Finding the strain along [010] under uniaxial stress that gives TiAl2Cu (Imm2) the volume per atom I want

The aim is to locate the strain along [010] under uniaxial stress for which the volume per atom of TiAl2Cu (Imm2) comes to 14.977 Å³ within 0.020 Å³, using PBEsol in VASP. The choice is restricted to 0, +1.5, +3 and +4.5 %, since those are the only settings at which runs can be made.

Starting at 0 %, the calculation yields 14.639 Å³. Because stretching a crystal usually gives it more volume, a result that is too low points toward +1.5 %. Running that setting gives 14.751 Å³. Drawing a straight line through the two most recent points puts the target near +4.5 %, so the next run is at +4.5 %, the closest setting available, and it yields 14.981 Å³. That meets the target within the tolerance, so we can stop here.

The table below lists every run from the steps above, in the order they were carried out.

| strain (%) | volume per atom (Å³) |
|---|---|
| 0 | 14.639 |
| 1.5 | 14.751 |
| 4.5 | 14.981 |